Adjustment of pressure to a target lattice parameter a in KLaZr2O6 (I-42m)

The question is at which pressure the lattice parameter a of KLaZr2O6 (I-42m) reaches 5.6039 Å, within 0.0030 Å. It is answered by calculations with LDA in Quantum ESPRESSO. At settings other than 0, 1.5, 3 and 4.5 GPa, no runs could be done.

The search begins at 3 GPa, where the result is 5.6221 Å. It is known that pressure usually shortens the lattice parameters. With the current value too high, the search therefore moves to 4.5 GPa, where the result is 5.6049 Å. With this value the tolerance is met, and the search is complete.